Among 10 films with (010) faces, one is sought whose minimum direct gap equals 2.8 eV, to within 0.1 eV. Candidates are calculated one after another with PBE, using GPAW. Previous calculations have established the mean nearest-neighbour distance of each candidate, and these values are summarized in the table.

```
candidate         crystal structure                    film  mean nearest-neighbour distance (Å)
AlGa2As3(010)                  Imm2                  18.3 Å                                 2.48
Zn4SeS3(010)                     Cm                   3.9 Å                                 2.29
Al4InAs2P3(010)                  Cm                   6.0 Å                                 2.40
CdSn2Te2Se(010)              P2_1/m                   4.4 Å                                 2.82
Sc2GeTe3Se(010)                Imm2                   8.8 Å                                 2.72
GaInS3(010)                      Cm                   5.8 Å                                 2.29
ZrHf3O8(010)                   Cmmm                  10.4 Å                                 2.04
Ba2LaTaO6(010)                 C2/m                   9.2 Å                                 2.17
ZrHfO4(010)                       –  10 Å, O at the surface                                 2.06
AlGa3Bi2As2(010)                 Cm                   4.3 Å                                 2.53
```

In films with (010) faces, a larger mean nearest-neighbour distance has usually been associated with a smaller minimum direct gap. This observation, limited to films with (010) faces, guides the order in which candidates are examined.

The first calculation concerns Al4InAs2P3(010) and yields a minimum direct gap of 0.7 eV. Because this value is below the target, the next calculation concerns ZrHf3O8(010), whose mean nearest-neighbour distance is smaller, at 2.04 Å. It returns 2.8 eV. At 2.8 eV, the value obtained for ZrHf3O8(010) meets the target, and the search concludes after two runs.